The share of Ga replaced by Al at which Ga2In2SeS3 (single layer) attains a given mean nearest-neighbour distance

The share of Ga replaced by Al is sought at which Ga2In2SeS3 (single layer) has a mean nearest-neighbour distance of 2.382 Å, within 0.002 Å, using calculations with PET-OMat-S in UPET 0.3.1. No settings other than 0, 25, 50, 75 and 100 % were accessible to the calculations.

The search starts at 25 %, which gives 2.401 Å. The value is too high, but one run cannot show the direction. A second run at 50 % gives 2.387 Å.

The target lies further on, and the run at 100 % yields 2.375 Å. A linear estimate from the last two runs puts the target near 71 %. The closest setting available is 75 %, which gives 2.381 Å. With this value inside the tolerance, no further runs are needed.

All runs are collected in the table below, in chronological order.

| share replaced (%) | mean nearest-neighbour distance (Å) |
|---|---|
| 25 | 2.401 |
| 50 | 2.387 |
| 100 | 2.375 |
| 75 | 2.381 |